The aim was to find which of 10 crystals that contain phosphorus had a lattice thermal conductivity at 300 K of 13.50 W/(m K), within 1.00 W/(m K). The lattice thermal conductivity at 300 K was calculated for one candidate at a time with PET-OMAD-S in UPET.

For reference, the candidates' transverse speeds of sound from earlier calculations were as follows.

| candidate | structure | transverse speed of sound (km/s) |
|---|---|---|
| Ga6Sb2AsP3 | P3m1 | 2.6 |
| In6Sb2AsP3 | P3m1 | 2.1 |
| InBSbP | P3m1 | 2.8 |
| Al3InP4 | P-43m | 3.5 |
| Al3As2P | I-4m2 | 3.4 |
| Ga2InP3 | I-4m2 | 2.9 |
| Ga2In4As3P3 | P3m1 | 2.4 |
| AlIn2P3 | I-4m2 | 2.9 |
| AlIn3P4 | P3m1 | 2.7 |
| Al6Sb2AsP3 | P3m1 | 3.1 |

The choice of candidates followed a trend seen in earlier results for crystals that contain phosphorus: where the transverse speed of sound was higher, the lattice thermal conductivity at 300 K was mostly higher as well.

For Al3InP4, the first candidate, the result was 26.14 W/(m K).

Too high. A lower transverse speed of sound was sought, and Al6Sb2AsP3, at 3.1 km/s, gave 19.57 W/(m K).

The last two results, joined by a straight line, pointed to a transverse speed of sound of about 2.7 km/s. Among the remaining crystals, AlIn3P4 was closest at 2.7 km/s, giving 29.68 W/(m K).

Against expectation, AlIn3P4 moved the result away from the target, showing that the transverse speed of sound did not account for everything. The search continued. Since the value exceeded the target, In6Sb2AsP3 was chosen for its lower transverse speed of sound of 2.1 km/s. Its result was 6.16 W/(m K).

A straight line through the last two results put the target at a transverse speed of sound of about 2.3 km/s. Of the remaining candidates, Ga2In4As3P3 came nearest (2.4 km/s) and gave 13.09 W/(m K).

It matched 13.50 W/(m K) within the tolerance, which identified it as the crystal looked for. The search took five runs.